**Searching crystals that contain carbon for a crystal with a chosen minimum direct gap**

One of 12 crystals that contain carbon is wanted with a minimum direct gap of 2.46 eV, within 0.20 eV. Candidates are calculated one at a time with LDA, using Quantum ESPRESSO 7.5. The crystal structures used here had previously been brought to equilibrium with PBE. Each candidate comes with a known mean atomic mass, collected in the table below.

| candidate | structure | mean atomic mass (u) |
|---|---|---|
| ZrSiC2 | P3m1 | 36 |
| GeCO4 | C2 | 25 |
| SiC | wurtzite | 20 |
| SiC | P3m1 | 20 |
| SnC | wurtzite | 65 |
| SiCO4 | C2 | 17 |
| HfSiC2 | P3m1 | 58 |
| CO2 | R32 | 15 |
| Ti2Si3C5 | R3m | 24 |
| Si2SnCO8 | C2 | 26 |
| Si2CO6 | C222 | 18 |
| GeSiC2 | R3m | 31 |

In earlier calculations on crystals that contain carbon, a higher mean atomic mass has mostly been accompanied by a smaller minimum direct gap, which gives the search a sensible direction.

1. For GeCO4, the first crystal tried, the result is 3.88 eV.
2. Since the value is above the target, the search moves to a crystal with a higher mean atomic mass, namely ZrSiC2 (36 u), which gives 0.95 eV.
3. Drawing a straight line through the two latest results suggests a mean atomic mass of roughly 30 u. The nearest remaining candidate is GeSiC2, at 31 u, which yields 2.69 eV.

After three runs, the search ends without a match. Judging by the results gathered so far and the rule that steered the search, the crystal we are looking for should have its mean atomic mass somewhere between 31 u and 36 u, yet none of the candidates still untried falls in that window. The nearest result came from GeSiC2, at 2.69 eV.